To find at which biaxial strain in the (0001) plane the strain normal to the plane of WMoN2 (P6_3/mmc) comes to -0.89 %, within 0.09 %, we ran calculations with PBE in Quantum ESPRESSO. Only the settings -1.6, -0.8, +0.8 and +1.6 % can be used for the calculations.

At -1.6 %, the first calculation gives 0.89 %. So far the result is too high. It is known that a crystal that is stretched in a plane usually gets thinner across it, and this points to +0.8 % as the next setting. That run gives -0.47 %. Drawing a straight line through the last two results gives about +1.54 % for the target. The closest setting that can be run is +1.6 %. It gives -0.93 %. This is within the tolerance, so the search ends here after three runs.

For reference, all runs are collected in the following table in the order they were made.

```
strain (%)  normal strain (%)
-1.6                     0.89
0.8                     -0.47
1.6                     -0.93
```